For ZrHfMo2Si2 (Pmc2_1), the biaxial strain in the (001) plane giving an in-plane stress of 2.72 GPa within 0.50 GPa is located with r2SCAN calculations in VASP 6.6.1. Computations were restricted to -1.6, -0.8, +0.8 and +1.6 %.

The first run, at -1.6 %, gives -5.71 GPa. The value so far is too low. Since more stretching needs more tensile stress, the next setting is +0.8 %, which gives 2.62 GPa. This meets the target within tolerance, which ends the search.